**Setting the maximum zone-centre phonon frequency without LO shift of SiGe3 (P-6m2) through the choice of strain along [0001] under uniaxial stress**

At which strain along [0001] under uniaxial stress does the maximum zone-centre phonon frequency without LO shift of SiGe3 (P-6m2) reach 399.40 cm⁻¹, within 0.80 cm⁻¹? PET-OMAD-S calculations in UPET answer this. Runs can be done only at -3, -1.5, 0, +1.5 and +3 %.

The first run, at −1.5 %, gives 392.66 cm⁻¹. The result is below the target, and the direction to move is not yet known. A run at −3 % gives 399.53 cm⁻¹. That meets the target 399.40 cm⁻¹ within the tolerance. Search complete after two runs.